### Finding the biaxial strain in the (001) plane that gives HfSnO4 (Cmmm) a target volume per atom

The task is to find the biaxial strain in the (001) plane at which HfSnO4 (Cmmm) has a volume per atom of 12.446 Å³, to within 0.020 Å³. The calculations use PBEsol in VASP 6.6.1. Only 0, +0.8, +1.6 and +2.4 % can be chosen as settings for a run.

At 0 %, the starting point, the result is 12.307 Å³. The value so far is too low. Since stretching a crystal usually gives it more volume, the next run uses +1.6 %, which gives 12.580 Å³. The linear estimate from the two latest results is about +0.81 %. The closest setting to that is +0.8 %, which gives 12.442 Å³. That is close enough. The setting we were looking for is +0.8 %, with 12.442 Å³, found in three runs.